Search over thickness of a film with (010) faces for the mean nearest-neighbour distance of InSe (Pnnm)

Sought: the thickness of a film with (010) faces that gives InSe (Pnnm) a mean nearest-neighbour distance of 2.6963 Å ± 0.0030 Å. Method: MACE-MPA-0+D3(BJ). Program: MACE. Calculations are available only at 5.5, 11.1, 16.6 and 22.1 Å.

An initial calculation at 11.1 Å gives 2.7347 Å. The result lies above the target. To find out which way the value moves, a run at 5.5 Å is made, giving 2.8216 Å. The last step moved the value away from the target. The next run is therefore on the other side, at 16.6 Å, and gives 2.6962 Å. The deviation from the target 2.6963 Å is within the tolerance, so the search stops here.